Candidates: 15 crystals of space group P2_1. Target Debye temperature 386 K ± 10 K. One calculation per candidate, PET-OMat-S, UPET 0.3.1.

Listed below: candidates and mean atomic mass (known beforehand).

```
candidate	mean atomic mass (u)
AlGaInN3	42.3
FePdSiGe	65.7
PdRuSi2	65.9
Pd2Sb2PCl	87.1
CsBiP2Se6	87.8
NiRuGe2	76.3
Pd2Sb2PI	102.4
Mg2SiGeN4	25.7
Pd2Sb2PBr	94.5
TiMnSi2	39.7
Ru2Sb2TeS	100.9
Ru2TeSe3	94.4
WSeO6	44.9
PdMoGe2	86.9
HfMoO4	56.4
```

Among crystals of space group P2_1, those with a higher mean atomic mass have mostly had a lower Debye temperature in earlier results, so the search uses mean atomic mass as a guide.

Began with CsBiP2Se6, which gives 98 K.

This is too low, so the next candidate has a lower mean atomic mass: WSeO6, with 44.9 u. It gives 385 K.

Accepted as the crystal looked for. Total: two runs.